Goal: among 9 crystals of space group P4/mmm, find one whose maximum zone-centre phonon frequency without LO shift is 280 cm⁻¹ within 10 cm⁻¹. Calculations use PET-OMAD-S in UPET 0.3.1, one crystal at a time.

Earlier calculations give the volume per atom of each candidate. They are listed below.

```
candidate  volume per atom (Å³)
LuYAl6                    18.50
AlCoAg2                   14.16
WMo3                      15.42
ZrNbN2                    11.13
Sr2TiSnO6                 12.59
MgZnAg6                   16.39
Ca2CdSnS4                 21.99
Hf3Pd5                    16.83
LiCdPt6                   14.89
```

Earlier results for crystals of space group P4/mmm show that a larger volume per atom mostly goes with a lower maximum zone-centre phonon frequency without LO shift. This guides the choice. The first candidate is MgZnAg6. Its maximum zone-centre phonon frequency without LO shift comes out as 233 cm⁻¹. Too low. Next is WMo3, whose volume per atom is smaller, at 15.42 Å³. The result is 254 cm⁻¹. A straight line through the last two results puts the target at a volume per atom of about 14.22 Å³. Of the remaining crystals, AlCoAg2 comes nearest (14.16 Å³). It gives 279 cm⁻¹. This crystal is the one we were looking for.